The goal is a mean nearest-neighbour distance of 3.05 Å for Na (hcp), within 0.03 Å. We change the share of Na replaced by Li and calculate the mean nearest-neighbour distance with PBEsol, using VASP. The available settings are 0, 33.3, 83.3 and 100 %. No other values can be used.

We start at 0 %. The result is 3.71 Å. The first run used the setting at one end of the range, and its value is too high. Only settings on one side are left. The next run uses 33.3 %. It gives 3.36 Å.

From the last two runs, a straight line points to about 63 %. We use 83.3 %, the nearest available setting. The result is 3.13 Å. The result moved toward the target but did not reach it. So we go on to 100 % and get 3.04 Å. We are close enough to 3.05 Å now, so we stop. In total we made four runs.